The task is to find the pressure that brings the density of Pt (fcc) to 22.04 g/cm³, within 0.07 g/cm³, using SevenNet-0 in SevenNet. Our options for the calculation are 0, 5, 10 and 20 GPa. Any answer has to be one of these.

We start at 0 GPa and get 20.57 g/cm³. So far the result is too low. We know that pressure raises the density. That points us to 10 GPa, which comes out at 21.34 g/cm³.

A straight line through the last two runs hits the target at about 19.1 GPa. The nearest available setting is 20 GPa, and there we get 22.03 g/cm³. So we are within the tolerance of the target and can stop here.